## Which of the films with (010) faces has the wanted surface energy

To find a crystal with a surface energy of 1.54 J/m², within 0.04 J/m², among 12 films with (010) faces, we calculate the surface energy of the candidates one by one, with PET-OMat-S+D3(BJ) in UPET 0.3.1. Before choosing, we list the mean nearest-neighbour distance of each candidate, which earlier calculations have already provided.

| candidate | crystal structure | film | mean nearest-neighbour distance (Å) |
|---|---|---|---|
| Al2In3SbP4(010) | Cm | 4.1 Å | 2.43 |
| Si3GeO8(010) | Immm | 9.1 Å | 1.75 |
| HfSiO4(010) | Cmmm | 13.0 Å | 1.85 |
| AlGaInSb3(010) | Imm2 | 4.4 Å | 2.67 |
| Al2BAs3(010) | Imm2 | 22.8 Å | 2.22 |
| SrSiN2(010) | P2_1/c | 7.3 Å | 1.90 |
| Al2GaAs3(010) | Imm2 | 12.1 Å | 2.44 |
| Ba3Zn2As4(010) | C2/m | 6.8 Å | 2.70 |
| Sr2HfO4(010) | Pbam | 15.5 Å | 2.19 |
| LiAuTe4(010) | P2/c | 4.4 Å | 2.62 |
| Ga6As5P(010) | Cm | 11.9 Å | 2.41 |
| AlB2AsP2(010) | Imm2 | 3.4 Å | 1.98 |

Earlier results for films with (010) faces show that those with a larger mean nearest-neighbour distance mostly have a lower surface energy, and this guides the choice.

Our first choice is Al2In3SbP4(010). The result is 0.68 J/m². We are below the target, so we move to a smaller mean nearest-neighbour distance and take HfSiO4(010) (1.85 Å). The result is 1.53 J/m². With this crystal the target of 1.54 J/m² is met, and the search ends after two runs.